Pressure required for a given change in volume per atom of NaN3 (R-3m)

This section determines, by r2SCAN calculations in GPAW, the pressure that brings the change in volume per atom of NaN3 (R-3m) to −7.66 % within 0.60 %. Calculations are available only at the following settings: 2.5, 5, 7.5 and 10 GPa.

The search begins at 10 GPa, where the value obtained is −19.80 %. With 5 GPa, the next run gives −12.63 %. This setting was chosen because the first run, made at the outermost available setting, gave a value below the target, which leaves settings on one side only. A straight line through the two most recent runs puts the target at roughly 1.5 GPa. The next run uses 2.5 GPa, the closest possible setting, and yields −7.46 %. The tolerance is met, and no further runs are needed. The search took three runs.